Exercise: searching crystals of three elements for a wanted effective electron mass

Exercise: which of 10 crystals of three elements has an effective electron mass of 0.709 mₑ, within 0.020 mₑ? The effective electron mass is calculated with PBEsol in SIESTA, one candidate at a time. Structure relaxation was done earlier, with PBE.

The table lists the minimum direct gap for each candidate. These values come from earlier calculations.

```
candidate         minimum direct gap (eV)
YAl4N5 (R-3m)                       1.228
ZrGe3O8 (P-4m2)                     2.234
YGa4N5 (R-3m)                       0.593
CaY2S4 (spinel)                     2.367
ZnCdTe2 (Pmm2)                      0.751
LiBS2 (I-42d)                       2.388
CaSc2S4 (spinel)                    1.874
Hf3TiO8 (I-42m)                     3.472
Ta3NbO10 (Pmm2)                     2.345
Sc4InN5 (R-3m)                      1.368
```

For crystals of three elements, earlier results link the two properties: a larger minimum direct gap mostly comes with a larger effective electron mass. This tells us which candidate to try. We start with ZrGe3O8. The result is 0.365 mₑ. The value is below the target. The next candidate should have a larger minimum direct gap. We take LiBS2, whose minimum direct gap is 2.388 eV. The result is 0.421 mₑ. This is too low. So we pick a crystal with a larger minimum direct gap: Hf3TiO8, with 3.472 eV. It gives 2.857 mₑ. After three runs, the search ends without a match for 0.709 mₑ. The minimum direct gap we need lies between 2.388 eV and 3.472 eV. This follows from the results and the rule that guided the search. No untried candidate lies in that window. The closest value we found was 0.421 mₑ, for LiBS2.